### Finding a crystal with a specified effective electron mass among crystals that contain phosphorus

The search is for a crystal among 11 crystals that contain phosphorus whose effective electron mass is 0.310 mₑ within 0.020 mₑ. Calculations with PBE in ABINIT 10.8.3 are done for one candidate at a time. Prior to these calculations, the geometries were relaxed using another method, PBEsol.

Earlier calculations provide minimum direct gap for all candidates, as summarised below.

```
candidate          minimum direct gap (eV)
Al2AsP (R3m)                           2.2
KAg2PS4 (I-42m)                        1.8
GaPO4 (I-4)                            5.1
BPO4 (I-4)                             7.6
Al2InP3 (P3m1)                         1.9
GaP (zinc blende)                      1.9
Ca3PH3 (Pm-3m)                         2.7
AlAgAs2P2 (C2)                         1.2
Ca3PF3 (Pm-3m)                         2.2
AlGaInP3 (P3m1)                        1.1
B3P2N (Imm2)                           1.0
```

Since earlier results for crystals that contain phosphorus show that a larger effective electron mass is mostly found together with a larger minimum direct gap, the candidates were chosen accordingly.

The first candidate is AlGaInP3, for which an effective electron mass of 0.124 mₑ is obtained. As the result is below the target, Ca3PH3 was chosen next for its larger minimum direct gap (2.7 eV). This gives 0.693 mₑ. The linear estimate based on the last two points gives a minimum direct gap of about 1.6 eV. Among the candidates not yet calculated, KAg2PS4 is closest at 1.8 eV. It gives 0.239 mₑ. To bring the result up, Al2AsP was tried, having a larger minimum direct gap of 2.2 eV. It gives 0.321 mₑ. The result lies within tolerance, so this is the crystal being searched for.